Search over pressure for a target volume per atom of Zr2CS (P6_3/mmc)

I searched for the pressure that gave Zr2CS (P6_3/mmc) a volume per atom of 15.034 Å³ within 0.030 Å³, calculating each setting with SCAN in VASP. The calculations could only be run at 0, 2.5, 5 and 7.5 GPa.

The starting point was 2.5 GPa, and the run there gave 15.235 Å³.

The result so far was too high, and pressure lowers the volume per atom. That pointed to 5 GPa as the next setting, which gave 15.036 Å³. That matched the target of 15.034 Å³ within the tolerance, so I stopped.